### Screening crystals that contain chlorine by maximum zone-centre phonon frequency without LO shift

Goal: among 9 crystals that contain chlorine, one with a maximum zone-centre phonon frequency without LO shift of 189.4 cm⁻¹, within 20.0 cm⁻¹. Candidates run one by one with PBEsol in VASP 6.6.1. Each candidate already has a calculated mean nearest-neighbour distance, listed below.

\begin{tabular}{lrr}
\hline
candidate & structure & mean nearest-neighbour distance (Å) \\
\hline
In2BrCl & R-3m & 3.164 \\
NaClO3 & P2\_1/m & 1.689 \\
Cs2NaCl3 & P-3m1 & 3.179 \\
Cs5Br2Cl3 & Cmmm & 3.559 \\
Ag2PtCl6 & Fm-3m & 2.508 \\
Rb2PbCl6 & Fm-3m & 2.772 \\
K4Br3Cl & Im-3m & 3.371 \\
Na2HCl & R-3m & 2.588 \\
K3Sb2Cl9 & P321 & 2.713 \\
\hline
\end{tabular}

In earlier results for crystals that contain chlorine, the maximum zone-centre phonon frequency without LO shift is mostly lower when the mean nearest-neighbour distance is larger. This is used to pick candidates.

1. Na2HCl first: 656.1 cm⁻¹.
2. This is too high, so a crystal with a larger mean nearest-neighbour distance is taken next: Cs5Br2Cl3, whose mean nearest-neighbour distance is 3.559 Å. It gives 135.2 cm⁻¹.
3. By a straight line through the last two points, the target lies near 3.458 Å in mean nearest-neighbour distance. K4Br3Cl (3.371 Å) is nearest and gives 125.8 cm⁻¹.
4. Contrary to the guide, K4Br3Cl is further off. Mean nearest-neighbour distance alone does not set the result. Continuing. Since the result is below the target, the next candidate should have a smaller mean nearest-neighbour distance. We pick Cs2NaCl3 (3.179 Å), which gives 180.9 cm⁻¹.

This is the crystal sought, found after four runs.